### Finding the biaxial strain in the (11-20) plane that gives GeSiC2 (P3m1) a chosen minimum direct gap

This section looks for the biaxial strain in the (11-20) plane at which GeSiC2 (P3m1) has a minimum direct gap of 3.086 eV. A deviation of 0.030 eV is allowed. The calculations use PBEsol in GPAW 26.7.0. Results can be computed for 0, +1.2, +2.4 and +3.6 %, but not for any other setting.

The first calculation is at 0 %. The result is 3.727 eV.
A value above the target at the end of the range leaves only one direction open. The run with +1.2 % comes next and gives 3.562 eV.
The last two runs define a straight line. This line reaches the target at roughly +4.7 %. The run at the nearest setting, +3.6 %, gives 3.099 eV.
This is within the tolerance. The search is complete.